Target: a volume per atom of 19.950 Å³ for Al2Ga4AsP5 (Pmm2), within 0.030 Å³, reached by adjusting the pressure. Method: PBEsol, in the unnamed code. Calculations are available only at the following settings: 0, 1, 2 and 3 GPa.

We begin at 0 GPa, which yields 20.623 Å³. The value so far is too high. Since pressure lowers the volume per atom, the next run moves to 2 GPa, which gives 20.157 Å³.

Assuming a straight-line dependence through the last two runs, the target would be met at about 2.9 GPa. At 3 GPa, the nearest available setting, the result is 19.942 Å³. With this the target of 19.950 Å³ is met within the tolerance, and the search is complete.